## Matching a prescribed band gap within crystals of space group Pmm2

This section identifies which of 8 crystals of space group Pmm2 has a band gap of 2.04 eV, within 0.08 eV. The band gap is calculated for one candidate at a time with BLYP in SIESTA 5.4.2. A relaxation with PBE preceded these calculations and supplied the crystal structures. Already known for all candidates is the mean atomic mass, shown in the table below.

```json
[
  {"candidate": "Zr3Hf4Mn", "mean atomic mass (u)": 130.32},
  {"candidate": "ZrHfTi3W3Si8", "mean atomic mass (u)": 74.34},
  {"candidate": "TaNbO5", "mean atomic mass (u)": 50.55},
  {"candidate": "BaTi2PbO6", "mean atomic mass (u)": 53.63},
  {"candidate": "BaSrTi2O6", "mean atomic mass (u)": 41.67},
  {"candidate": "BaMgTi2O6", "mean atomic mass (u)": 35.34},
  {"candidate": "BaCaTi2O6", "mean atomic mass (u)": 36.91},
  {"candidate": "Ti2TaNbSi2Ge2", "mean atomic mass (u)": 71.38}
]
```

Among crystals of space group Pmm2, a higher mean atomic mass has in earlier results mostly gone together with a smaller band gap, and the selection follows this relation.

Calculated first, Ti2TaNbSi2Ge2 has a band gap of 0.00 eV. This is too low, so a crystal with a lower mean atomic mass is taken next: BaMgTi2O6, whose mean atomic mass is 35.34 u. It gives 2.59 eV. By a linear estimate, the target corresponds to a mean atomic mass of about 42.99 u. BaSrTi2O6, whose mean atomic mass of 41.67 u is nearest among the remaining candidates, yields 1.84 eV. A straight line through the last two results places the target at a mean atomic mass of about 39.98 u. Of the remaining candidates, BaCaTi2O6 comes closest (36.91 u) and gives 2.08 eV. This crystal is therefore the one sought, and the search ends.